Which of 9 crystals that contain cadmium has a minimum direct gap of 0.51 eV, within 0.04 eV? We calculate the minimum direct gap with PBEsol in Quantum ESPRESSO 7.5, one candidate at a time.

Here is the volume per atom of each candidate, as found in earlier calculations.

```
candidate	structure	volume per atom (Å³)
BeCd3Se2S2	P3m1	23.616
CsYCdN2	P-4m2	23.859
Cd5Te4Se	I-4m2	33.050
In2CdSe4	P-42m	28.132
Cd3HgS4	P-4m2	24.980
MgCd2S3	P3m1	24.043
Zn4CdSe5	I-4m2	23.387
CdSb2	Pna2_1	34.976
CdF2	rutile	15.329
```

We can lean on earlier results for crystals that contain cadmium. In those, crystals with a larger volume per atom mostly had a smaller minimum direct gap. The choice follows this trend.

We start with CdF2. The result is 2.70 eV.

We are above the target. So we look for a larger volume per atom. Cd5Te4Se, at 33.050 Å³, gives 0.51 eV.

It meets the target within the tolerance. We have found our crystal.